Which of 9 crystals of two elements has a formation energy of −0.64 eV/atom, within 0.10 eV/atom? We calculate the formation energy for one candidate at a time, with PBEsol+D3(BJ) in VASP 6.6.1.

Here is the volume per atom of each candidate, as known from earlier calculations.

```
candidate  structure  volume per atom (Å³)
Ge7Pb           Pmm2                 24.45
InSe       rock salt                 23.60
SiO2             I-4                 15.55
SnC         wurtzite                 15.75
GeO2             R32                 19.00
CO2            I-4m2                  7.98
BeO        rock salt                  5.83
SnS2       CdI2 type                 21.17
BeO         P4_2/mnm                  7.03
```

The choice follows a trend from earlier results for crystals of two elements: a larger volume per atom mostly comes with a higher formation energy. Candidate one is SiO2. The calculation gives −2.88 eV/atom. Too low. Ge7Pb has a larger volume per atom, 24.45 Å³. Its result is 0.13 eV/atom. The linear estimate gives a volume per atom of about 22.17 Å³. Of the crystals left, SnS2 lies nearest, at 21.17 Å³. We get −0.61 eV/atom. That matches the target of −0.64 eV/atom, and we stop here after three runs.